Among 12 crystals of space group P4mm, we seek one with a volume per atom of 12.7 Å³ within 0.8 Å³. The calculations use PBE as implemented in the unnamed code, one candidate at a time. The table below lists the known mean atomic mass of each candidate.

| candidate | mean atomic mass (u) |
|---|---|
| AlH6 | 4.7 |
| SrTe | 107.6 |
| K2Be2Pt | 58.3 |
| GeSn2O3 | 59.7 |
| CsVCoN3 | 47.5 |
| Li2TaO3 | 40.5 |
| GeSn3O4 | 61.6 |
| VCuSi3 | 39.7 |
| Na3ScTe | 48.3 |
| BeCd3S4 | 59.3 |
| Ti3PdSi | 55.6 |
| BaTiO3 | 46.6 |

The choice of candidates follows a trend in earlier results for crystals of space group P4mm. There, a higher mean atomic mass mostly comes with a larger volume per atom.

The search begins with GeSn3O4. Its volume per atom is 18.0 Å³. The value lies above the target, so we move to a lower mean atomic mass. BaTiO3 has 46.6 u and gives 13.3 Å³. This lies within the tolerance, so this crystal is the one looked for.